Using PBEsol in GPAW 26.7.0, we calculate the surface energy of 12 films that contain indium one by one until one reaches 0.20 J/m², within 0.02 J/m².

Values of the mean nearest-neighbour distance for all candidates, known from earlier calculations, are given here.

```
candidate         crystal structure    film  mean nearest-neighbour distance (Å)
In3As2P(010)                   Imm2   6.4 Å                               2.5813
ScInO3(0001)                    R-3   4.8 Å                               2.0086
YInN2(110)                   P4/mmm   4.8 Å                               2.2667
InI(001)                       Cmcm   7.0 Å                               3.2059
In2S3(0001)                    R-3c   5.9 Å                               2.4475
In2Bi(11-20)                  P-6m2  10.9 Å                               3.1609
GaInAs2(010)                     Cm   4.1 Å                               2.4651
YIn3(111)                Cu3Au type   5.3 Å                               3.0052
AlInAsP(11-20)                 P3m1   8.1 Å                               2.4245
GaInS3(110)                    C2/m  11.0 Å                               2.3149
AlIn2AsP2(11-20)               P3m1   6.1 Å                               2.4606
InAs(110)               zinc blende  10.8 Å                               2.6193
```

For films that contain indium, previous results suggest a simple guide: where the mean nearest-neighbour distance is larger, the surface energy is mostly lower. The candidates are picked with this in mind.

1. We begin with YInN2(110). Its surface energy comes out as 0.91 J/m².
2. The value is too high. A larger mean nearest-neighbour distance should help, so InI(001) (3.2059 Å) is next. Its result is 0.20 J/m².

That is within the tolerance of the target, and this crystal is the one we wanted.